### A search of crystals that contain magnesium for a given minimum direct gap

The search covers 10 crystals that contain magnesium for a minimum direct gap of 1.721 eV ± 0.100 eV. Each candidate is calculated separately with r2SCAN in VASP 6.6.1. Before the calculations, each structure was relaxed with PBE.

Mean atomic mass is already known for each candidate:

```
candidate   structure  mean atomic mass (u)
MgSiSb2        Pna2_1                  74.0
MgZn4S5           R3m                  44.6
Mg2Zn3O5         R-3m                  32.5
MgO             Pm-3n                  20.2
Mg5CdO6          C2/m                  27.5
Mg3ZnO4          R-3m                  25.3
MgHfO3         I4/mcm                  50.2
MgHfIn2O6       P-6m2                  52.8
MgSc6HfO12         C2                  33.2
Mg2Zn3CdO6       P3m1                  37.8
```

In earlier results for crystals that contain magnesium, the mean atomic mass and the minimum direct gap mostly move in opposite directions. A candidate with a higher mean atomic mass is therefore expected to have a smaller minimum direct gap.

Starting with MgSiSb2, the calculated minimum direct gap is 1.257 eV. To raise the value, MgHfIn2O6 (mean atomic mass 52.8 u, so lower) is tried: 0.526 eV. The result for MgHfIn2O6 moved away from the target, against the rule of thumb. Mean atomic mass is not the only factor. Mg2Zn3CdO6 follows, chosen for its lower mean atomic mass of 37.8 u. Result: 1.760 eV. The result lies within the tolerance, so the search stops at this crystal.